### Finding the biaxial strain in its plane that gives BiSbSe3 (single layer) a chosen minimum direct gap

The goal here is to find the biaxial strain in its plane at which BiSbSe3 (single layer) has a minimum direct gap of 1.456 eV, within 0.005 eV. We answer this with HSE06, using VASP 6.6.1. Before these calculations, the structures had been relaxed with another method, PBEsol. Keep in mind that the settings are fixed in advance. Only -2, -1, 0, +1 and +2 % can be used.

As a starting point, we take 0 %. The result is 1.480 eV. That is too high. To find out which way to move, a second run at +1 % is needed. It gives 1.457 eV. This is within the tolerance, so the search ends after two runs.